The aim here is to find the pressure at which W (bcc) has a volume per atom of 15.47 Å³ to within 0.02 Å³. We address this with PBEsol in VASP. Runs are available at 0, 2.5, 5 and 7.5 GPa and at no other settings.

At 2.5 GPa, the starting point, the result is 15.59 Å³. The value so far is too high. Since pressure lowers the volume per atom, the next run moved to 5 GPa, which gave 15.47 Å³. This is close enough to 15.47 Å³ to satisfy the tolerance, and the search stops at this point.